# Searching among crystals of space group P2/m for a crystal with a chosen longitudinal speed of sound

Among 15 crystals of space group P2/m, the aim is to find a crystal with a longitudinal speed of sound of 9.0 km/s, within 0.2 km/s. Each candidate is calculated in turn, using PBEsol in VASP 6.6.1.

As a starting point, the workflow draws on earlier calculations of the volume per atom, listed here for every candidate.

| candidate | volume per atom (Å³) |
|---|---|
| FeSeS | 14.55 |
| ScInAg2S4 | 22.94 |
| YScAl2N4 | 10.54 |
| AlInCu2O4 | 11.75 |
| YSc2GaN4 | 11.68 |
| YSc2InN4 | 12.32 |
| PtSnTe4 | 26.95 |
| Y2GaInN4 | 12.63 |
| YScInN3 | 12.71 |
| Y2AlInN4 | 12.39 |
| YSc2AlN4 | 11.41 |
| GaAlSb2 | 29.41 |
| Y3Sc2InN6 | 13.01 |
| Y3Sc2AlN6 | 12.32 |
| YScIn2N4 | 12.65 |

Earlier results for crystals of space group P2/m indicate that a larger volume per atom mostly goes with a lower longitudinal speed of sound, and the workflow uses this to choose among the candidates.

The search starts with YSc2GaN4, and the calculation gives 8.0 km/s. Since the result lies below the target, a crystal with a smaller volume per atom is taken next: YScAl2N4, at 10.54 Å³, which gives 9.0 km/s. With this value the crystal meets the requirement, and no further candidates need to be calculated.